## Screening crystals of space group P-4m2 for a target Debye temperature

Task: find which of 16 crystals of space group P-4m2 has a Debye temperature of 142.6 K, within 20.0 K. Debye temperature calculated one candidate at a time with PET-OMat-S in UPET 0.3.1. Listed below: candidates and mean atomic mass (known beforehand).

```
candidate,mean atomic mass (u)
AlGa2InSb4,96.0
CdSnAs2,95.2
Zr8N5,61.5
GaBP2,35.6
Fe2Co3Ni3,58.1
Si14GeSn,36.5
WSnS4,71.8
Ge3C,57.5
In3AgAs2Te2,107.2
MgCuS2,38.0
Hg2TeS,140.2
Zn2TeSe,84.3
HgZnTe2,130.3
Cd2TeSe,107.8
Hg2TeSe,151.9
MgMnS2,35.8
```

Earlier results for crystals of space group P-4m2 show that a higher mean atomic mass mostly goes with a lower Debye temperature. This guides the choice of candidates here.

Began with AlGa2InSb4, which gives 228.7 K. Too high, so the search moves to a higher mean atomic mass. Cd2TeSe, with 107.8 u, gives 168.5 K. Above target. The next candidate, HgZnTe2, has a higher mean atomic mass of 130.3 u and returns 167.4 K. Above target, so higher mean atomic mass next: Hg2TeS, mean atomic mass 140.2 u, gives 141.9 K. That meets the target of 142.6 K, so this crystal is the one looked for. Stopped after four runs.